# Which biaxial strain in the (0001) plane yields the wanted volume per atom for CuCl (wurtzite)

The volume per atom of CuCl (wurtzite) should come to 19.140 Å³, within 0.050 Å³. The biaxial strain in the (0001) plane that achieves this is sought with PBEsol in GPAW. The available settings are -3, -1.5, 0, +1.5 and +3 %, and nothing in between can be run.

Run one: 0 %, giving 18.721 Å³.

Current value: too low. It is known that stretching a crystal usually gives it more volume. Accordingly, +1.5 % comes next and gives 18.971 Å³.

Drawing a straight line through the last two results puts the target at about +2.5 %. The run at +3 %, the nearest setting, gives 19.240 Å³.

With +1.5 % and +3 % adjacent and the target of 19.140 Å³ between their results, the search can go no further. Each misses the tolerance. The closer one is +3 %, giving 19.240 Å³. A line through both results meets the target at about +2.4 %.

Every run mentioned so far is collected in the following table, first to last.

| strain (%) | volume per atom (Å³) |
|---|---|
| 0 | 18.721 |
| 1.5 | 18.971 |
| 3 | 19.240 |